## Adjustment of biaxial strain in the (001) plane for a prescribed volume per atom of LaTiO3 (cubic perovskite)

At which biaxial strain in the (001) plane does the volume per atom of LaTiO3 (cubic perovskite) reach 12.49 Å³, within 0.04 Å³? This is determined by calculations with r2SCAN+rVV10 in VASP. No settings other than -2.4, -1.2, 0, +1.2 and +2.4 % were considered in the calculations.

At 0 %, the first run yields 12.11 Å³.

The next run used +1.2 %, which gave 12.28 Å³. This setting was chosen on the side indicated by physics, since stretching a crystal usually gives it more volume and the preceding value was too low.

By a linear estimate from the last two runs, the target lies at about +2.7 %. The run is made at the nearest available setting, +2.4 %, and gives 12.47 Å³.

The target 12.49 Å³ is thereby reached within the tolerance, and no further runs were made.